## Mean nearest-neighbour distance across crystals that contain germanium: progress toward a match

We have been working through 12 crystals that contain germanium to find one with a mean nearest-neighbour distance of 2.37 Å, within 0.04 Å, by calculating the mean nearest-neighbour distance of each candidate in turn with HSE06 in VASP 6.6.1.

The following table lists the candidates together with their mean atomic mass, known in advance.

```
candidate         structure  mean atomic mass (u)
Be2SiGeAs4              I-4                 52.30
GeO2                 P3_221                 34.88
SiGe                  P-3m1                 50.36
ZnGeN2                 R-3m                 41.51
TiGeO4                  I-4                 30.75
Ge3PbTe4                R3m                116.94
CoSiGe         half-Heusler                 53.22
Mg2GeO4               I-42d                 26.46
GeSn3Te4                R3m                117.39
Mg2Ge2SbAs2P             C2                 62.06
Zn4Ge2SnPbAs8            C2                 83.25
MgCu2GeSe4              I-4                 67.49
```

The selection was guided by the trend seen earlier for crystals that contain germanium, in which a higher mean atomic mass mostly comes with a larger mean nearest-neighbour distance.

For Mg2GeO4, the first candidate, the mean nearest-neighbour distance turned out to be 1.82 Å. The result was too low. We therefore chose a candidate with a higher mean atomic mass, Mg2Ge2SbAs2P with 62.06 u, and obtained 2.45 Å. A straight line through the last two results puts the target at a mean atomic mass of about 57.54 u. Of the remaining candidates, CoSiGe comes nearest with 53.22 u, and it gave 2.35 Å. The search therefore stopped with this crystal as the one being looked for.